The task was to identify which of 12 crystals that contain silver has a density of 6.5 g/cm³ within 0.3 g/cm³. The density was computed successively for individual candidates with r2SCAN+rVV10 in VASP 6.6.1. The candidates and their previously known mean atomic mass are as follows.

| candidate | mean atomic mass (u) |
|---|---|
| AlAgSb2Se5 (P3m1) | 85.9 |
| AgRe (CsCl type) | 147.0 |
| AgBi2 (R-3m) | 175.3 |
| TlAgTe2 (I-4m2) | 141.9 |
| AlGaAg2S4 (I-4) | 55.1 |
| Cd2AgAu (Heusler) | 132.4 |
| TlAgGeF6 (F-43m) | 55.4 |
| LaAgO3 (P6_3cm) | 59.0 |
| LiAg2Sn (Heusler) | 85.3 |
| ZnAg (Fd-3m) | 86.6 |
| Hf2Ag (I4/mmm) | 155.0 |
| Ag2PbPI (P3m1) | 116.2 |

For crystals that contain silver, earlier results indicate that the density is mostly higher where the mean atomic mass is higher. The search made use of this relation.

1. The search started with AlGaAg2S4, whose density comes out as 4.3 g/cm³.
2. Since the result is too low, LiAg2Sn, whose mean atomic mass is higher at 85.3 u, was calculated next, giving 8.0 g/cm³.
3. As the result exceeds the target, we turned to a crystal with a lower mean atomic mass, namely LaAgO3 (59.0 u), which yields 6.4 g/cm³.

As this value matches the target within the tolerance, the search ends with this crystal, after three runs in total.